Calculations with PET-OMat-S in UPET are used to find the biaxial strain in its plane at which InSe (single layer) attains a film height of 5.456 Å, to within 0.008 Å. Runs can be carried out at -2, -1, 0, +1 and +2 %, and at no other setting.

Starting at +1 %, the calculation returns 5.322 Å. The result lies below the target. Since one run alone does not indicate the direction, a second run follows at 0 %, giving 5.364 Å. By a linear estimate through the last two points, the target lies at about −2.2 %. The next run therefore uses −2 % and gives 5.450 Å. This value lies within the tolerance of the target, so the search stops here.

All runs described above appear in the table below, in the order of their execution.

```
strain (%)  height (Å)
1                5.322
0                5.364
−2               5.450
```